The task is to find the biaxial strain in the (0001) plane at which MgHgS2 (R3m) has a density of 5.074 g/cm³, within 0.010 g/cm³. Calculations with PBEsol in Quantum ESPRESSO 7.5 provide the answer. For this task, you pick your runs from -3.6, -2.4, -1.2 and 0 % and from nothing else.

Run one uses -2.4 % and returns 5.142 g/cm³. The current value is too high. From physics we know that stretching a crystal usually lowers its density, so -1.2 % is the sensible next choice. It yields 5.076 g/cm³. With this result the search is complete.